Finding the biaxial strain in the (11-20) plane that gives LiF (wurtzite) a chosen band gap

We look for the biaxial strain in the (11-20) plane that brings the band gap of LiF (wurtzite) to 7.790 eV, with a tolerance of 0.005 eV, using PBE calculations in Elk. Structural relaxation was done beforehand, with PBEsol. Calculations are possible at -2, -1, 0, +1 and +2 %, but not at any setting in between.

The first run, at 0 %, gives 7.767 eV. This lies below the target, and one point alone does not tell us which way to move. At +2 % we obtain 7.706 eV. From a straight line through the two most recent points, the target lies near -0.8 %. At -1 %, the nearest available setting, the result is 7.787 eV. This is within the tolerance, so the search stops here.